We determine at what strain along [11-20] under uniaxial stress the maximum zone-centre phonon frequency without LO shift of SiGe (P3m1) comes to 459 cm⁻¹ within a tolerance of 1 cm⁻¹. The calculations are carried out with PET-OMat-S in UPET. Only the settings 0, +1.2, +2.4 and +3.6 % are admissible in the runs, which means that the search proceeds over these values alone.

We begin at +1.2 %, where the calculation yields 465 cm⁻¹.

This value is too high, and since a single run does not show which way to go, a second run is made at 0 %. It gives 468 cm⁻¹.

A linear estimate based on the two latest runs puts the target near +3.6 %. Running at +3.6 %, the nearest available setting, we obtain 459 cm⁻¹.

That is close enough to the target, so the search stops at this point, having taken three runs.